We want to find the biaxial strain in the (001) plane at which the Fermi velocity of CuSe (P4/nmm) reaches 4.552 ×10⁵ m/s, within 0.020 ×10⁵ m/s. To answer this, we run calculations with PBE+D3 in GPAW 26.7.0. We can only run the calculations at 0, +0.8, +1.6 and +2.4 %.

We start at 0 % and obtain 4.640 ×10⁵ m/s. I start at one end of the range, and the result is too high. This leaves settings on one side only. With +1.6 %, the value becomes 4.420 ×10⁵ m/s. Drawing a straight line through the last two results, we place the target at about +0.64 %. At +0.8 %, the nearest setting we can use, the result is 4.544 ×10⁵ m/s. The result falls within the tolerance, so no further run is needed.

The following table summarises each run of this search in the order it takes place.

```json
[
  {"strain (%)": 0, "mean Fermi velocity (×10⁵ m/s)": 4.640},
  {"strain (%)": 1.6, "mean Fermi velocity (×10⁵ m/s)": 4.420},
  {"strain (%)": 0.8, "mean Fermi velocity (×10⁵ m/s)": 4.544}
]
```